### A screen of crystals of two elements for a chosen minimum direct gap

Among 12 crystals of two elements, one with a minimum direct gap of 1.52 eV, within 0.10 eV, was searched for by calculating candidates one by one with HSE06@PBE in GPAW. Each structure had been relaxed with rVV10 before the present calculations.

The table below lists the known mean atomic mass of each candidate.

| candidate | structure | mean atomic mass (u) |
|---|---|---|
| WO2 | P6_3/mmc | 71.9 |
| BN | P-6m2 | 12.4 |
| WTe2 | R3m | 146.3 |
| BN | P6_3/mmc | 12.4 |
| PbBr2 | CdI2 type | 122.3 |
| GaP | P6_3/mmc | 50.3 |
| SnSe | Pnma | 98.8 |
| WTe2 | P6_3/mmc | 146.3 |
| GaN | P6_3/mmc | 41.9 |
| GeS | Pnma | 52.3 |
| MoO3 | Pnma | 36.0 |
| AlN | P6_3/mmc | 20.5 |

Earlier results for crystals of two elements show that those with a higher mean atomic mass mostly have a smaller minimum direct gap, and this trend guided the choice of candidates.

We began with PbBr2, whose minimum direct gap comes out as 3.23 eV.

With the value above the target, we turned to WTe2 (R3m), whose mean atomic mass is higher at 146.3 u, giving 1.51 eV.

This crystal is therefore the one sought, and the search ended after two runs.